Calculations with LDA in the unnamed plane-wave code are used to find at which strain along [0001] under uniaxial stress the volume per atom of YAl3O6 (R3) comes to 9.117 Å³, within 0.010 Å³. Only the settings -3.6, -2.4, -1.2 and 0 % can be used.

The search begins at 0 %, which gives 9.327 Å³. So far the value is too high. We know that stretching a crystal usually gives it more volume. The search therefore moves to -2.4 % and obtains 9.189 Å³.

From a straight line through the last two points, the target lies at about -3.7 %. The run at -3.6 % gives 9.122 Å³. The result meets the target of 9.117 Å³ within the tolerance. The search ends after three runs.